This search covers 9 crystals of space group P4/mbm. The goal is a minimum direct gap of 1.39 eV within 0.10 eV, and we calculate candidates one at a time using PBEsol in GPAW. We took structures that had already been relaxed with PBE. The table below lists the mean atomic mass of each candidate, which is already known.

| candidate | mean atomic mass (u) |
|---|---|
| Li2HCl | 12.6 |
| Rb2HCl | 51.8 |
| Tl2HCl | 111.3 |
| LiNbO3 | 29.6 |
| K2HCl | 28.7 |
| CsGeI3 | 117.2 |
| Na2HCl | 20.6 |
| CsSnI3 | 126.5 |
| CsPbI3 | 144.2 |

In earlier results for crystals of space group P4/mbm, the ones whose mean atomic mass is higher mostly have a minimum direct gap that is smaller, so the mean atomic mass is a useful guide here.

First up is CsSnI3, with a minimum direct gap of 0.56 eV. Too low a value calls for a lower mean atomic mass. The candidate CsGeI3, with 117.2 u, is calculated next and gives 0.59 eV. That is too low, so a crystal with a lower mean atomic mass is next: Tl2HCl, whose mean atomic mass is 111.3 u. It gives 1.45 eV. That fits the target of 1.39 eV, so this crystal is the answer.